At which biaxial strain in the (0001) plane does the density of SiSn (P-6m2) attain 4.492 g/cm³, within a tolerance of 0.008 g/cm³? This question is addressed by PBEsol calculations in Quantum ESPRESSO 7.5. Calculations could be carried out only at 0, +0.75, +1.5 and +2.25 %.

At 0 %, the first result is 4.547 g/cm³.

The value obtained so far is too high. Since stretching a crystal usually lowers its density, the next run used +0.75 %, which gave 4.494 g/cm³. The value thus meets the target of 4.492 g/cm³ within the stated tolerance, and the search ends here after two runs.